The aim here is to find the biaxial strain in the (001) plane at which the mean nearest-neighbour distance of LiIn2CuSe4 (I-4) reaches 2.5078 Å, to within 0.0020 Å. This was done with calculations using PBE in the unnamed code. For this part of the report, the only settings that could be modelled were -3.6, -2.4, -1.2 and 0 %.

A first run was made at 0 %, and the result is 2.5108 Å.

It is known that stretching a crystal usually moves its atoms apart. As the result up to this point was too high, this pointed towards -1.2 %, which gave 2.5025 Å.

No setting gave a result within the tolerance. The target of 2.5078 Å lies between the results for -1.2 % and 0 %, which are neighbouring settings, but neither is close enough. The nearer of the two is 0 %, with 2.5108 Å, and a straight line between the two results reaches the target at about -0.4 %.